We look for a crystal among 12 crystals that contain chlorine whose minimum direct gap is 1.919 eV, to within 0.100 eV. Candidates are calculated one by one with LDA in PySCF 2.15.1. The crystal structures were relaxed beforehand with a different method, PBE+D3(BJ). The mean atomic mass of each candidate is already known and is listed below.

\begin{tabular}{lrr}
\hline
candidate & structure & mean atomic mass (u) \\
\hline
LiGaCl4 & C2/m & 36.41 \\
ZnCd2Cl6 & P-3m1 & 55.88 \\
BiClO & P4/nmm & 86.81 \\
LaTeCl & P6\_3mc & 100.65 \\
ZnCl2 & R-3m & 45.43 \\
Zr2BrN2Cl & Pmm2 & 54.30 \\
CuCl & P4\_2/ncm & 49.50 \\
ZnCdCl4 & P2/m & 53.27 \\
BiTeCl & P6\_3mc & 124.01 \\
Bi2SCl2O & P-4m2 & 89.49 \\
InTeCl & P6\_3mc & 92.62 \\
ZrHfCl8 & P2 & 55.33 \\
\hline
\end{tabular}

Earlier results for crystals that contain chlorine show that those with a higher mean atomic mass mostly have a smaller minimum direct gap. This guides the choice of the next candidate. We start with ZnCl2. Its minimum direct gap is 3.997 eV. The result lies above the target, so the search moves to a higher mean atomic mass. LaTeCl, at 100.65 u, gives 2.201 eV. The value is too high, which points to a higher mean atomic mass. The next choice, BiTeCl at 124.01 u, yields 1.051 eV. No candidate was found. Going by the results collected and the rule used to choose candidates, a crystal that meets the target would have a mean atomic mass between 100.65 u and 124.01 u. None of the candidates still untried falls there. The best result, 2.201 eV, belongs to LaTeCl.